## Candidates among crystals that contain oxygen with a prescribed band gap

Sought: a crystal among 9 crystals that contain oxygen whose band gap is 3.5 eV, within 0.1 eV. The band gap is obtained with optB88-vdW in VASP 6.6.1, for one candidate at a time.

Listed below, for each candidate, is the mean nearest-neighbour distance as obtained in earlier calculations.

| candidate | structure | mean nearest-neighbour distance (Å) |
|---|---|---|
| BaSrTi2O6 | Pmm2 | 2.0916 |
| CO2 | Pbcn | 1.1735 |
| Ta2O5 | I4/mmm | 1.9198 |
| Ag2O | antifluorite | 2.4874 |
| Sr2GaSbO6 | P4/mmm | 2.1121 |
| GaAgO2 | R-3m | 2.0393 |
| ScCuTeO | Pmm2 | 2.2050 |
| PbTiO3 | cubic perovskite | 2.1378 |
| LuTa2InO8 | P2 | 1.9799 |

A trend known from earlier results for crystals that contain oxygen was used: a larger mean nearest-neighbour distance mostly goes with a smaller band gap.

First, ScCuTeO is calculated, giving a band gap of 0.0 eV.

With the result too low, LuTa2InO8 is taken next, as its mean nearest-neighbour distance of 1.9799 Å is smaller. It gives 3.5 eV.

The target 3.5 eV is thereby met, so this crystal was taken as the one looked for.